Matching a target volume per atom among crystals of space group C2/m that contain silicon

To find which of 8 crystals of space group C2/m that contain silicon came to a volume per atom of 15.96 Å³, within 0.50 Å³, candidates were calculated singly in CP2K with rev-vdW-DF2. The following table gives the known mean atomic mass of each candidate.

| candidate | mean atomic mass (u) |
|---|---|
| SiGe4 | 63.72 |
| SiGe3 | 61.49 |
| W3Si4Ge2 | 89.90 |
| SiGe4SnN8 | 39.24 |
| ZrSiGe4N8 | 37.28 |
| SiGe4PbN8 | 45.56 |
| HfSiGe4N8 | 43.51 |
| Zr2W3Si4 | 94.03 |

The search was guided by a trend seen earlier for crystals of space group C2/m that contain silicon: where the mean atomic mass was higher, the volume per atom was mostly larger as well.

First, W3Si4Ge2 was taken, giving a volume per atom of 14.35 Å³.

To raise the value, Zr2W3Si4 was calculated next, its mean atomic mass being 94.03 u and thus higher. The result was 16.00 Å³.

This was the crystal sought, and the search ended after two runs.